### Which share of Se replaced by S gives ZrHf2Se6 (single layer) the wanted band gap

At what share of Se replaced by S does the band gap of ZrHf2Se6 (single layer) reach 0.946 eV, within 0.040 eV? Calculations with PBEsol in GPAW answer this. The choice of setting is limited to 0, 33.3, 66.7, 83.3 and 100 %.

First run: 0.692 eV at 66.7 %. Too low. A single run cannot show the direction, so 0 % is tried next. It gives 0.370 eV. Wrong direction. The search switches to 83.3 %. There the value is 0.827 eV. Still short of the target, though the last step helped. The search goes on to 100 %. There the value is 1.048 eV. The search ends without a match. The target of 0.946 eV falls between the results for the neighbouring settings 83.3 % and 100 %. Neither result is within the tolerance. The best is 100 %, with 1.048 eV. A straight line between them would reach the target at about 92 %.